Finding the pressure that gives GaInGe2Te5 (P3m1) a chosen lattice parameter a

Target: a lattice parameter a of 4.24 Å for GaInGe2Te5 (P3m1), within 0.01 Å. The setting to vary is the pressure. All runs use rVV10 in the unnamed plane-wave code. The search is limited to 0, 1, 2 and 3 GPa. Runs cannot be made at any other setting.

At 0 GPa, the first calculation gives 4.27 Å.

So far the result is too high. Since pressure usually shortens the lattice parameters, the search moves to 2 GPa. That run gives 4.22 Å.

A linear estimate from the last two runs points to about 1.2 GPa. The closest setting that can be used is 1 GPa. The result there is 4.24 Å.

The target is met. The search ends here, after three runs.